I am looking for a crystal among 16 films with (11-20) faces whose ionisation energy is 4.504 eV, give or take 0.090 eV. Each candidate is calculated separately with PBEsol in SIESTA. I did not relax the structures in this step. They had been relaxed with PBE beforehand. For each candidate, the band gap is known from earlier calculations:

| candidate | crystal structure | film | band gap (eV) |
|---|---|---|---|
| Ga3AlN4(11-20) | P3m1 | 6.4 Å | 1.99 |
| ZnAlInO4(11-20) | R3m | 6.6 Å | 1.73 |
| SrMg2N2(11-20) | P-3m1 | 3.6 Å | 0.70 |
| Si6GeC(11-20) | P3m1 | 7.4 Å | 0.51 |
| AlGa2As3(11-20) | P3m1 | 8.1 Å | 1.13 |
| In5SbAsP3(11-20) | R3m | 8.7 Å | 1.02 |
| Ga4InSb5(11-20) | R3m | 6.7 Å | 0.23 |
| ZnCdSeS(11-20) | P3m1 | 4.1 Å | 2.80 |
| MgZnO2(11-20) | R3m | 8.2 Å | 1.96 |
| Ga2In3AsP4(11-20) | R3m | 6.2 Å | 0.58 |
| KSbO3(11-20) | R-3 | 5.5 Å | 2.35 |
| MgZrO3(11-20) | R3c | 5.3 Å | 4.26 |
| YAl3N4(11-20) | P3m1 | 4.9 Å | 1.62 |
| Ge2Sn(11-20) | P3m1 | 8.6 Å, H-capped | 0.67 |
| KBrO3(11-20) | R3m | 18.1 Å | 3.96 |
| RbLuSO(11-20) | R3m | 7.4 Å | 2.47 |

Earlier results for films with (11-20) faces show that those with a larger band gap mostly have a higher ionisation energy. I used this to guide the choice.

For ZnAlInO4(11-20), the first candidate, I get 6.206 eV.

That is too high, so the next candidate should have a smaller band gap. I chose Ga4InSb5(11-20), whose band gap is 0.23 eV. It gives 4.563 eV.

This is the crystal I was looking for, so the search ends here.